Searching crystals of space group P-3m1 for a crystal with a chosen band gap

Among 12 crystals of space group P-3m1, the search looks for one whose band gap comes to 1.054 eV, give or take 0.100 eV, calculating candidates one by one with r2SCAN in VASP 6.6.1. What earlier calculations tell us about the formation energy of the candidates is summarised in this table.

```
candidate   formation energy (eV/atom)
HfTi2Pb3O9                     -2.6534
SrZn2P2                        -0.8297
SrZn2Sb2                       -0.6006
Rb2AgI3                        -1.3090
ZnCd5O6                        -1.2878
ReMo2O9                        -1.9212
Ca2MgTe3                       -1.5934
NaLi2LaP2                      -1.1072
SrZn2As2                       -0.8174
Ca2MgO3                        -3.0904
SiCO4                          -1.5220
ScAu2BiO4                      -1.5405
```

The choice is guided by a trend seen in earlier results for crystals of space group P-3m1: those with a higher formation energy mostly have a smaller band gap. For SiCO4, the first crystal tried, the result is 2.292 eV. The value lies above the target. A higher formation energy is needed, and SrZn2P2, with -0.8297 eV/atom, gives 1.090 eV. With that, the target of 1.054 eV is met within the tolerance, and the search has found its crystal after two runs.